**Choice of the biaxial strain in the (110) plane for a given mean nearest-neighbour distance of Sr3ZrTi2O9 (P4/mmm)**

We search for the biaxial strain in the (110) plane that brings the mean nearest-neighbour distance of Sr3ZrTi2O9 (P4/mmm) to 2.130 Å ± 0.001 Å. All runs use r2SCAN in VASP. Only the settings -1, 0, +1 and +2 % can be used.

First run: -1 %, giving 2.120 Å. So far the value is too low. We know that stretching a crystal usually moves its atoms apart. The search therefore moves to 0 % and obtains 2.130 Å. The target is met within the tolerance, and the search is complete.